Among 11 crystals that contain sulfur, the search looks for an effective hole mass of 0.467 mₑ, within 0.020 mₑ. Each candidate is calculated in turn with PBE+D4 in CP2K. For each candidate, the band gap from earlier calculations is as follows.

| candidate | structure | band gap (eV) |
|---|---|---|
| Li2S | antifluorite | 3.4 |
| In2SeS | P-3m1 | 0.5 |
| Al4TeSe2S | P3m1 | 0.6 |
| Li3PSe2S2 | Fmm2 | 2.2 |
| Al2SeS | P-6m2 | 1.2 |
| Cd4SeS3 | P-43m | 0.9 |
| La2Se2S | P-6m2 | 1.0 |
| Al2SeS | R3m | 1.1 |
| ZnCd3Te2SeS | Cm | 0.5 |
| Zn2Cd4Te4SeS | C2 | 0.6 |
| Ga4TeSeS2 | R3m | 0.3 |

Earlier results for crystals that contain sulfur show that those with a larger band gap mostly have a larger effective hole mass. This guides the choice here. The search starts with Zn2Cd4Te4SeS, which gives 0.151 mₑ. The result falls short, so the search moves to a larger band gap: Al2SeS (P-6m2) (1.2 eV) yields 0.490 mₑ. The last two results, on a straight line, call for a band gap near 1.2 eV. Al2SeS (R3m) comes closest with 1.1 eV and gives 0.478 mₑ. That matches the target of 0.467 mₑ, so this is the crystal sought. The search ends after three runs.